### The minimum optical phonon frequency as a criterion for choosing among crystals with the antifluorite structure

Which of 12 crystals with the antifluorite structure has a minimum optical phonon frequency of 122.8 cm⁻¹, within 9.0 cm⁻¹? The minimum optical phonon frequency is calculated for one candidate at a time with PET-MAD-S 1.6 in UPET 0.3.1.

Earlier calculations give the mean nearest-neighbour distance of every candidate. These values are collected in the following table.

```
candidate  mean nearest-neighbour distance (Å)
Li2O                                     1.980
Li2Se                                    2.592
Zn2Si                                    2.543
Li2S                                     2.464
Zn2Ge                                    2.587
In2Ge                                    2.956
In2Au                                    2.847
Li2Te                                    2.813
Li2Pb                                    2.852
Cd2Pt                                    2.766
Ti2Ni                                    2.512
Mg2Sb                                    2.965
```

Among crystals with the antifluorite structure, a larger mean nearest-neighbour distance has in earlier results mostly gone together with a lower minimum optical phonon frequency. The search draws on this tendency.

A first calculation for Ti2Ni gives a minimum optical phonon frequency of 204.6 cm⁻¹. The value lies above the target. A larger mean nearest-neighbour distance is called for, and Cd2Pt, at 2.766 Å, gives 125.5 cm⁻¹. This lies within the tolerance. This crystal is the one that was sought.